This search finds the strain along [110] under uniaxial stress for which TaNbC2 (P4/mmm) reaches a Fermi velocity of 8.472 ×10⁵ m/s, with a tolerance of 0.006 ×10⁵ m/s. Runs use WC+SOC in GPAW. Before the calculations, each structure was relaxed with r2SCAN. Permitted settings for the runs are -0.75, 0, +0.75 and +1.5 %. Intermediate values are not available.

The first run, at +0.75 %, gives 8.398 ×10⁵ m/s. The result falls short of the target. A second run at -0.75 %, to find the direction, gives 8.482 ×10⁵ m/s. The target lies between the results at -0.75 % and +0.75 %. The next run, at 0 %, gives 8.454 ×10⁵ m/s. Look at -0.75 % and 0 %. No other setting lies between them. The target of 8.472 ×10⁵ m/s falls between their results. But both results miss the tolerance. So the search ends with -0.75 % as the closest, at 8.482 ×10⁵ m/s. Drawing a straight line between the two results gives about -0.48 %.